We wanted to find the biaxial strain in the (100) plane at which HfTiNb2Si4 (Pm) had an in-plane stress of 5.040 GPa, give or take 0.500 GPa. For that we ran PBEsol in VASP. Only the settings -1.5, -0.75, +0.75 and +1.5 % are admissible for the calculations.

To begin with we ran at +0.75 %, and the result was 2.529 GPa.

Since more stretching needs more tensile stress, and our value was too low, we went to +1.5 % next. It came out at 4.892 GPa. That was within the tolerance, so we stopped there.